Crystals of space group P-62m selected by their density

Among 13 crystals of space group P-62m, we search for one whose density equals 2.842 g/cm³ to within 0.200 g/cm³. Each candidate is calculated in turn with PBE in VASP 6.6.1.

The following table gives the mean atomic mass, already available for all candidates.

| candidate | mean atomic mass (u) |
|---|---|
| Zn2Si3N3 | 32.13 |
| ZrO | 53.61 |
| Si5O | 26.07 |
| Zr3C2 | 59.54 |
| Sb5Se | 114.63 |
| Mg3Te2O | 57.35 |
| Cd4Se | 105.72 |
| Be5Ir | 39.55 |
| Al2GaN3 | 27.62 |
| TaAl5 | 52.64 |
| Na3GeBH2 | 22.06 |
| Si5F | 26.57 |
| Al2InN3 | 35.13 |

Among crystals of space group P-62m, a higher mean atomic mass has mostly gone together with a higher density in earlier results, and the search makes use of this. Starting with ZrO, we obtain a density of 6.832 g/cm³. As the value is too high, the next candidate should have a lower mean atomic mass. For Na3GeBH2, with 22.06 u, the calculation gives 1.633 g/cm³. Drawing a straight line through the two most recent results, the target corresponds to a mean atomic mass of roughly 29.40 u. Of the candidates left, Al2GaN3 (27.62 u) is nearest, and its result is 2.961 g/cm³. Since this result falls within the tolerance, this is the crystal that was sought, found after three runs.